# Pressure needed to reach a target lattice parameter c in Hf3TiB4 (Cmmm)

At which pressure does the lattice parameter c of Hf3TiB4 (Cmmm) reach 3.328 Å, within 0.003 Å? This is answered here by calculations with SevenNet-l3i5 in SevenNet. The data set covers the settings 0, 3, 6, 9 and 12 GPa and no others.

A first calculation at 0 GPa yields 3.366 Å. Because pressure usually shortens the lattice parameters, a result that is too high tells us which side to search on. The next run uses 3 GPa and gives 3.347 Å. A linear estimate from the last two results puts the target near 6.0 GPa. We run the closest available setting, 6 GPa, and obtain 3.330 Å. This meets the target within the tolerance, and the search stops after three runs.

All runs discussed so far are collected in the following table, in the order they were made.

| pressure (GPa) | c (Å) |
|---|---|
| 0 | 3.366 |
| 3 | 3.347 |
| 6 | 3.330 |